The target is a minimum optical phonon frequency of 757.8 cm⁻¹ for SiC (zinc blende), within 3.0 cm⁻¹. The setting to vary is biaxial strain in the (001) plane. Each run uses PBE in VASP. The settings at which a calculation may be performed are restricted to -2.4, -1.2, +1.2 and +2.4 %.

The search begins at +2.4 %. There the value is 744.3 cm⁻¹. The first run used a setting at one end of the range. Its result was too low. Only settings on one side remain. The next run uses +1.2 %. It gives 759.4 cm⁻¹. The target is 757.8 cm⁻¹, and this is within the tolerance. We stop here.